Selection among elemental crystals by maximum zone-centre phonon frequency without LO shift

Problem: from 12 elemental crystals, find a crystal with a maximum zone-centre phonon frequency without LO shift of 260.51 cm⁻¹ (tolerance 8.00 cm⁻¹). The maximum zone-centre phonon frequency without LO shift is computed with LDA in SIESTA 5.4.2 for one candidate at a time. Earlier calculations give the following values of mean nearest-neighbour distance for the candidates.

| candidate | mean nearest-neighbour distance (Å) |
|---|---|
| Ge (Ia-3) | 2.45 |
| Nb (hcp) | 2.81 |
| Ni (hcp) | 2.42 |
| Hf (hcp) | 3.05 |
| Sc (hcp) | 3.11 |
| Pd (hcp) | 2.70 |
| Te (P3_221) | 2.96 |
| As (Cmce) | 2.50 |
| Ge (diamond) | 2.45 |
| Si (Ia-3) | 2.33 |
| Sn (I4_1/amd) | 3.02 |
| Pt (hcp) | 2.72 |

For elemental crystals, earlier results suggest that a larger mean nearest-neighbour distance usually comes with a lower maximum zone-centre phonon frequency without LO shift, so the choice follows that trend. The calculation for Ni, the first candidate, gives a maximum zone-centre phonon frequency without LO shift of 317.44 cm⁻¹. This is too high, so a crystal with a larger mean nearest-neighbour distance is taken next: As, with 2.50 Å. It gives 252.83 cm⁻¹. With a result this close to 260.51 cm⁻¹, this crystal is the one looked for, and the search is complete.